In this example, the question is which of 12 films with (0001) faces has a surface energy of 0.372 J/m², within 0.090 J/m². We calculate the surface energy for one candidate at a time, using EAM in LAMMPS 22 Jul 2025.

Before we start, let's look at the mean nearest-neighbour distance of each candidate, as found in earlier calculations.

| candidate | crystal structure | film | mean nearest-neighbour distance (Å) |
|---|---|---|---|
| WMo2(0001) | CdI2 type | 10.9 Å | 2.678 |
| Ag(0001) | R-3m | 14.6 Å | 2.867 |
| Re(0001) | P6_3/mmc | 4.5 Å | 2.681 |
| Fe3Co2(0001) | R-3m | 4.1 Å | 2.365 |
| TiW4(0001) | R-3m | 4.6 Å | 2.646 |
| Ti(0001) | hcp | 9.3 Å | 2.911 |
| Au(0001) | P6_3/mmc | 4.8 Å | 2.735 |
| MgAl2(0001) | CdI2 type | 7.2 Å | 2.918 |
| Al3Pt2(0001) | P-3m1 | 5.2 Å | 2.597 |
| AlCu4(0001) | R-3m | 10.4 Å | 2.537 |
| Pb(0001) | hcp | 17.5 Å | 3.455 |
| Co3W(0001) | P6_3/mmc | 6.1 Å | 2.480 |

Here a trend helps: among films with (0001) faces, a larger mean nearest-neighbour distance mostly goes with a lower surface energy, according to earlier results. This guides which candidate to try next.

As a first try, Co3W(0001) gives 1.951 J/m². The value lies above the target. A crystal with a larger mean nearest-neighbour distance is therefore next: MgAl2(0001), whose mean nearest-neighbour distance is 2.918 Å. It gives 0.621 J/m². That is too high, so next is a crystal with a larger mean nearest-neighbour distance: Pb(0001), at 3.455 Å. It gives 0.347 J/m². This is the crystal we were looking for, so the search is finished.